At which pressure does CaClF (P4/nmm) have a band gap of 5.567 eV? A deviation of up to 0.005 eV is accepted. The search uses PBE calculations run in GPAW 26.7.0. The set of accessible settings is limited to 0, 2, 4 and 6 GPa.

Run 1: 0 GPa. Result: 5.659 eV. Run 1 used the outermost setting. The value was above the target. Settings past this end do not exist. The search therefore continues inward with 4 GPa. This run gives 5.601 eV. The last two results define a straight line. It meets the target near 6.3 GPa. The next run is at 6 GPa, the nearest available setting, and gives 5.567 eV. This value is within the tolerance around the target of 5.567 eV. The search is complete after three runs.